Here, 12 films that contain vanadium are candidates, and the task is to find one whose surface energy is 0.848 J/m², within 0.100 J/m². Surface energy is calculated for each in turn with PBEsol in VASP 6.6.1.

From earlier calculations, the mean nearest-neighbour distance is known for every candidate:

```
candidate     crystal structure    film  mean nearest-neighbour distance (Å)
Ta2VC3(110)              I4/mmm   8.7 Å                                 2.07
TaVWSi6(110)               I4mm   4.5 Å                                 2.50
VC(11-20)               WC type   8.4 Å                                 2.00
Ti5VC6(010)                C2/m   4.5 Å                                 2.08
V2WC3(10-10)              P-62c  12.8 Å                                 2.06
V2SiC(11-20)               R-3m   4.3 Å                                 2.06
VCoSi(110)         half-Heusler  11.4 Å                                 2.27
V2RuMo(110)             Heusler   4.2 Å                                 2.42
VNi2(100)                  Immm   5.0 Å                                 2.40
NbVO4(100)                I-4m2   5.8 Å                                 1.88
MgV2O6(010)                C2/m   6.9 Å                                 1.72
LuVO4(110)             I4_1/amd   4.9 Å                                 1.79
```

Earlier results for films that contain vanadium show that those with a larger mean nearest-neighbour distance mostly have a higher surface energy, and this guides the choice.

The search begins with V2WC3(10-10), which gives 3.198 J/m². MgV2O6(010) follows, as its mean nearest-neighbour distance of 1.72 Å is smaller and the last result was too high. The result is 0.498 J/m². Using a straight line through the last two results, the target mean nearest-neighbour distance is about 1.76 Å. Among the remaining candidates LuVO4(110) is closest, at 1.79 Å, and yields 0.838 J/m². With the target of 0.848 J/m² met within the tolerance, this crystal is the one that was looked for.